## Screening sheets that contain tellurium for a target minimum direct gap

Here we search 11 sheets that contain tellurium for a minimum direct gap of 1.059 eV, allowing 0.020 eV either way. Every calculation is a PW91 run in GPAW, made for one candidate before moving on.

The table below gives the mean nearest-neighbour distance of each candidate, taken from earlier calculations.

| candidate | mean nearest-neighbour distance (Å) |
|---|---|
| PtTe2 | 2.70 |
| HfTeSe | 2.77 |
| ScAsTeSe2 | 2.75 |
| GaTe | 2.58 |
| WTe2 | 2.74 |
| ZrTeSe | 2.78 |
| Mo2Te3S | 2.57 |
| W3MoTe8 | 2.73 |
| ScSbTeSe2 | 2.82 |
| TiTeSe | 2.65 |
| ScBiTeSe2 | 2.85 |

Among sheets that contain tellurium, a larger mean nearest-neighbour distance has mostly gone with a smaller minimum direct gap in earlier results, and this guides which candidate to try. We begin with GaTe, and its minimum direct gap is found to be 1.678 eV. That is too high, so we turn to a crystal with a larger mean nearest-neighbour distance: WTe2, whose mean nearest-neighbour distance is 2.74 Å. It gives 1.054 eV. So this is the crystal we were seeking, and no further candidates need be examined.